The aim was to find the strain along [001] under uniaxial stress at which the uniaxial stress of MgCdHg2Te4 (Pmm2) reached 0.19 GPa within 0.03 GPa. This was determined from r2SCAN calculations in VASP. The grid of settings comprised -1.5, -0.75, +0.75 and +1.5 % only.

Starting at −0.75 %, we obtained −0.16 GPa. The result was too low. It is known that more stretching needs more tensile stress. The search therefore moved to +1.5 %, and this run gave 0.35 GPa.

The straight line through the previous two runs crossed the target at about +0.79 %. At +0.75 %, the setting nearest to this, the value was 0.17 GPa. The result met the target of 0.19 GPa within the tolerance, so no further runs were made.

For reference, the runs were collected in the table below, arranged in the sequence in which they were made.

<table>
<tr><th>strain (%)</th><th>uniaxial stress (GPa)</th></tr>
<tr><td>−0.75</td><td>−0.16</td></tr>
<tr><td>1.5</td><td>0.35</td></tr>
<tr><td>0.75</td><td>0.17</td></tr>
</table>